### Step by step: screening crystals of space group Pm for their minimum direct gap

The task is to pick, from 10 crystals of space group Pm, the one whose minimum direct gap is 0.4 eV within 0.1 eV. We work through the candidates one by one, using LDA in GPAW. The structures used here were relaxed beforehand with PBE, another method.

Each candidate's mean atomic mass is known in advance and appears in the table.

| candidate | mean atomic mass (u) |
|---|---|
| Sc3Al3In2N8 | 34.84 |
| Al3BiO6 | 38.59 |
| Ta3SbO10 | 58.90 |
| Y3Al3In2N8 | 43.09 |
| Ga8As3P5 | 58.59 |
| Al3InO6 | 29.18 |
| Al3InAs2P2 | 50.94 |
| Ge2TeS | 76.23 |
| YAl3O6 | 26.58 |
| Al3In2B3N8 | 28.44 |

Earlier results for crystals of space group Pm show that those with a higher mean atomic mass mostly have a smaller minimum direct gap. We can use this to guide our choice. Our first calculation is for Al3InO6, with a result of 1.8 eV. To bring the value down toward the target, we try Ga8As3P5, with a higher mean atomic mass of 58.59 u. The result is 0.8 eV. If the mean atomic mass and the result were linked by a straight line, the target would sit at about 70.35 u. We choose Ge2TeS, whose mean atomic mass of 76.23 u is closest, and get 0.4 eV. This crystal matches the target closely enough, and the search is complete.